Choosing the strain along [001] under uniaxial stress for a desired birefringence in SrCu2O2 (I4_1/amd)

The aim of this search is to find the strain along [001] under uniaxial stress at which the birefringence of SrCu2O2 (I4_1/amd) reaches -0.0782, within 0.0020. The question is answered with PBEsol calculations in the unnamed plane-wave code. For this question, the available settings are -2, -1, 0, +1 and +2 %. Runs at any setting in between cannot be made.

Starting at 0 %, the calculation returns -0.0902. The result so far is too low, but with only one point the direction of change is not yet known. A second run at +2 % gives -0.1135. A linear estimate from the last two points puts the target at roughly -1.0 %. The next run is therefore made at -1 %, the nearest available setting, and gives -0.0784. With this result the target of -0.0782 is met within the tolerance, and the search ends.